This search identifies, among 9 films that contain sulfur, a crystal whose electron affinity equals 4.04 eV within 0.05 eV, calculating one candidate at a time (HSE06@PBE, GPAW). Before these calculations, each structure was relaxed with PBE. Each candidate's band gap, taken from earlier calculations, is listed in the table.

\begin{tabular}{lrrr}
\hline
candidate & crystal structure & film & band gap (eV) \\
\hline
Na2SO4(001) & Fddd & 12.5 Å & 6.464 \\
SnS(010) & Pnma & 8.1 Å & 1.626 \\
SnSeS(110) & Imma & 13.5 Å & 1.210 \\
WSBr(001) & F-43m & 15.1 Å & 1.424 \\
Zn3HgS4(010) & Cm & 3.9 Å & 3.553 \\
MgZn4S5(11-20) & – & 8 Å, S at the surface & 3.742 \\
Pb2SeS(110) & P4mm & 15.3 Å & 1.181 \\
Ga2CS(11-20) & R3m & 8.8 Å & 1.470 \\
Cd3Se2S(110) & – & 13 Å, S at the surface & 1.774 \\
\hline
\end{tabular}

Among films that contain sulfur, a larger band gap has mostly gone with a smaller electron affinity in earlier results, and this guides the search.

Zn3HgS4(010) is tried first, with an electron affinity of 3.43 eV. This is too low, so a crystal with a smaller band gap follows: SnS(010) (1.626 eV), giving 3.86 eV. The result falls short of the target. Next is SnSeS(110), with a smaller band gap of 1.210 eV, which yields 5.21 eV. From a straight line through the last two points, the target lies at a band gap near 1.571 eV. We calculate Ga2CS(11-20) (1.470 eV) and obtain 4.03 eV. With this result, the crystal matching 4.04 eV is found.